Calculations with LDA in CP2K are used to find the strain along [11-20] under uniaxial stress at which the volume per atom of TiMoSeS3 (P3m1) comes to 17.93 Å³, to within 0.01 Å³. Calculations are available only at -1.5, -1, -0.5 and 0 %.

The first run, at 0 %, gives 18.01 Å³. The value obtained so far is too high. Since stretching a crystal usually gives it more volume, the next setting is -0.5 %, which gives 17.97 Å³.

A straight line through the last two runs reaches the target at about -1.00 %. The nearest available setting lies at -1 %, where the result is 17.93 Å³. This is within the tolerance of the target, and the search ends here.